Search over biaxial strain in the (100) plane for a given volume per atom in Ti3NbSi4 (Pmmm)

The aim is to find the biaxial strain in the (100) plane at which the volume per atom of Ti3NbSi4 (Pmmm) comes to 15.095 Å³, within 0.020 Å³, using PBE calculations in VASP. The accessible settings are limited to -1.5, -0.75, 0, +0.75 and +1.5 %, and no intermediate values can be run.

A first run at 0 % yields 14.967 Å³. At this stage the value is too low. Given that stretching a crystal usually gives it more volume, +1.5 % is the setting to try next, and it gives 15.216 Å³.

From a linear estimate through the last two runs, the target lies near +0.77 %. The run at +0.75 %, the closest available, gives 15.092 Å³. This is within the tolerance of the target, and the search ends.